Choice of strain along [1-100] under uniaxial stress for a target density of TaVN2 (P-6)

Target: a density of 10.499 g/cm³ for TaVN2 (P-6), within 0.006 g/cm³. The strain along [1-100] under uniaxial stress is varied, and each run is calculated with r2SCAN in VASP 6.6.1. Calculations are available only at -0.75, 0, +0.75 and +1.5 %.

The first run, at 0 %, gives 10.461 g/cm³.

Because stretching a crystal usually lowers its density, a value that is too low points to the next setting, -0.75 %. It gives 10.498 g/cm³. The result is within tolerance, which ends the search after two runs.